We search 9 crystals of space group P3m1 for an effective hole mass of 1.740 mₑ, within 0.030 mₑ, with one LDA calculation in Quantum ESPRESSO per candidate. Structural relaxation was carried out beforehand with PBEsol. The band gap of each candidate, known from earlier calculations, is listed below.

| candidate | band gap (eV) |
|---|---|
| ZnCdSe2 | 0.481 |
| Ba3SrTaNbO9 | 3.135 |
| ScAl2InN4 | 1.701 |
| MgZn6HgS8 | 0.956 |
| Al5InAs6 | 0.881 |
| Zr2HfPb3O9 | 2.983 |
| ZnCd2SeS2 | 0.463 |
| CaZn2Cd3S6 | 1.226 |
| Sc3Al2InN6 | 1.682 |

Earlier results for crystals of space group P3m1 show that those with a larger band gap mostly have a larger effective hole mass, which guides the choice. ScAl2InN4 comes first and gives 0.740 mₑ. Since the result is too low, we turn to a larger band gap and take Ba3SrTaNbO9 (3.135 eV). It gives 1.738 mₑ. It is thus the crystal sought, identified after two runs.